**A target bulk modulus among crystals that contain lithium**

The aim of this search is to find which of 12 crystals that contain lithium has a bulk modulus of 137.6 GPa, within 4.0 GPa. The bulk modulus is calculated with SevenNet-l3i5 in SevenNet 0.13.0 for one candidate at a time.

Earlier calculations give the formation energy for each candidate, as shown in the following table.

\begin{tabular}{lrr}
\hline
candidate & structure & formation energy (eV/atom) \\
\hline
Li5Br4Cl & I4/mmm & -1.6562 \\
Li4Al3GaO8 & P1 & -2.5669 \\
Li2Al3CuO6 & C2/m & -2.3941 \\
Li2Al3AgO6 & C2/m & -2.3434 \\
LiMg2In2Ni3 & P-4m2 & -0.2391 \\
LiMg & CsCl type & -0.0559 \\
Li2Al3AuO6 & C2/m & -2.3481 \\
Li4Mg2SnPb & R-3m & -0.2854 \\
LiAuB2C2 & P-3m1 & -0.0768 \\
Sr4Li4AlSn3 & P3m1 & -0.4316 \\
NaLiAl2O4 & C2/m & -2.6100 \\
LiTaGeO5 & Pnma & -2.3235 \\
\hline
\end{tabular}

Earlier results suggest a useful rule for crystals that contain lithium: where the formation energy is higher, the bulk modulus is mostly lower. The search followed this rule in choosing candidates.

For Sr4Li4AlSn3, the first candidate, the bulk modulus is 26.4 GPa. Since the result lies below the target, the next candidate should have a lower formation energy. This is NaLiAl2O4, with -2.6100 eV/atom, and its calculation gives 136.4 GPa. This crystal therefore meets the target of 137.6 GPa, and no further candidates need to be examined.